Calculations with PBEsol in GPAW are used to track down the strain along [111] under uniaxial stress at which the transverse strain of CeO2 (fluorite) comes to 0.4 %, allowing a margin of 0.1 %. Runs are available at -2, -1, +1 and +2 % and at no other settings.

The first run, at +2 %, gives -0.7 %.

So far the result is too low. Physics offers a guide here: a crystal that is stretched in one direction usually shrinks across it. Following that hint, the next run uses -1 % and yields 0.4 %.

The result sits close enough to the target to count as a hit, and the search finishes after two runs.